The aim is to find the pressure at which Ni2Cu3Pd4Sn3 (P3m1) has a lattice parameter a of 4.335 Å, to within 0.003 Å. The runs use PET-MAD-S 1.6 in UPET. We can only run the calculations at 0, 2, 4 and 6 GPa.

We start at 0 GPa and get 4.372 Å. The current value is too high. From physics, pressure usually shortens the lattice parameters. That points us to 4 GPa, and the run gives 4.334 Å.

That is within the tolerance, and the search ends after two runs. Interpolation between the runs puts the exact value of 4.335 Å at roughly 3.89 GPa.